## Finding the biaxial strain in the (001) plane that gives Si2GeC (P-4m2) a chosen maximum zone-centre phonon frequency without LO shift

The maximum zone-centre phonon frequency without LO shift of Si2GeC (P-4m2) is to be brought to 633.25 cm⁻¹, within 2.00 cm⁻¹, by choosing the biaxial strain in the (001) plane. PBE calculations in VASP are used. The possible settings are -2, -1, 0, +1 and +2 %. Values between them were not calculated.

A first calculation at 0 % yields 608.85 cm⁻¹. The value is too low. With only one run, the direction is unclear. A run at -2 % gives 633.81 cm⁻¹. The result lies within the tolerance. No further runs were needed.